The question here is simple: which share of Y replaced by Ga gives Y2O3 (R-3c) a formation energy of -3.527 eV/atom, to within 0.080 eV/atom? We answer it step by step with SevenNet-l3i5 calculations in SevenNet. Each calculation has to use one of the settings listed here: 0, 25, 50, 75 and 100 %.

The first run, at 100 %, gives -1.819 eV/atom. Our first run sat at one end of the range of settings, and the value it gave was too high. The only way forward is towards the other end, so we try 50 % next and obtain -2.653 eV/atom. We are getting closer, but not yet there. Going further, to 0 %, gives -3.508 eV/atom. The result is close enough to the target value of -3.527 eV/atom, so no further runs are needed.

The runs discussed above are collected in the table below, in the order in which they were carried out.

| share replaced (%) | formation energy (eV/atom) |
|---|---|
| 100 | -1.819 |
| 50 | -2.653 |
| 0 | -3.508 |